# Adjustment of biaxial strain in the (001) plane to set the density of Cu2ZnSnSe4 (I-4)

The aim was to find the biaxial strain in the (001) plane at which the density of Cu2ZnSnSe4 (I-4) reached 5.530 g/cm³, within 0.004 g/cm³. This was answered with PBE+D3(BJ) calculations in SIESTA. No runs were possible between or beyond the listed settings, which were -2.25, -1.5, -0.75 and 0 %.

A first run at 0 % gave 5.503 g/cm³.

So far the value had been too low. It is known that stretching a crystal usually lowers its density. On that basis -1.5 % was chosen next, and it gave 5.557 g/cm³.

A straight line through the last two runs reached the target at about -0.75 %. The nearest setting available, -0.75 %, gave 5.528 g/cm³.

The result fell within the tolerance, and no further runs were needed.